The question is this. Which of 9 crystals of space group Cm has a mean nearest-neighbour distance of 2.598 Å, within 0.010 Å? The mean nearest-neighbour distance is calculated for one candidate at a time, with PBE+D3(BJ) in GPAW 26.7.0.

The table gives the mean atomic mass of each candidate. These values are known in advance.

```
candidate    mean atomic mass (u)
WMo3S8                       60.7
NbWN2Cl2                     62.6
Ga8Se5S3                     65.6
Sb6Te4Se3S2                 102.8
ZrHfTe2Se2                  113.8
In4Te2SeS                   103.2
Ga4Te3Se2S                   85.2
Hf2TeSe2S                   112.4
NbMoS4                       52.8
```

Earlier results suggest a rule that holds for crystals of space group Cm. Where the mean atomic mass is higher, the mean nearest-neighbour distance is mostly larger as well. We follow this rule in choosing candidates.

A first calculation, for NbWN2Cl2, gives a mean nearest-neighbour distance of 2.180 Å.

The result lies below the target. We therefore turn to a crystal with a higher mean atomic mass: Hf2TeSe2S, at 112.4 u. Its value is 2.653 Å.

A straight line through the last two results puts the target at a mean atomic mass of about 106.6 u. Of the remaining candidates, In4Te2SeS comes nearest, at 103.2 u. It gives 2.704 Å.

Against expectation, In4Te2SeS moved away from the target. The mean atomic mass is a useful guide, but not a complete one. We proceed. Since the last value is too high, the next candidate is Ga4Te3Se2S, with a lower mean atomic mass of 85.2 u. We obtain 2.593 Å.

This crystal meets the requirement, and the search ends.